# Share of Bi replaced by Mg needed for a given density of LiBi (P4/mmm)

Which share of Bi replaced by Mg gives LiBi (P4/mmm) a density of 2.983 g/cm³, within 0.300 g/cm³? Runs with RPBE in VASP 6.6.1 are used to find it. Runs are available only at 0, 25, 50, 75 and 100 %.

The search starts at 0 %. The result is 7.200 g/cm³.

The starting setting was the most extreme one available. Its value exceeded the target. Settings on the far side do not exist, so the search moved the other way. With 25 %, the value is 5.864 g/cm³.

The last two runs, joined by a straight line, point to about 79 %. The next run is at 75 %, the nearest setting. It gives 3.017 g/cm³.

This is within the tolerance of the target, so the search stops.

The runs are summarized in the table below. They appear in the order in which they were carried out.

```
share replaced (%),density (g/cm³)
0,7.200
25,5.864
75,3.017
```